The task is to find the pressure at which the volume per atom of Al2Ga3Sb5 (R3m) reaches 27.3 Å³, within 0.1 Å³. Calculations with PBE in VASP answer this. Calculations are available only at 0, 1.5, 3 and 6 GPa.

Run 1 is at 1.5 GPa and gives 29.2 Å³.
A result that is too high calls for a change of setting. The change is chosen because pressure lowers the volume per atom. 3 GPa is taken next. It yields 28.5 Å³.
The straight line through the last two points gives 5.6 GPa. The nearest possible setting is 6 GPa. There the value is 27.2 Å³.
The tolerance is met. The search took three runs in total.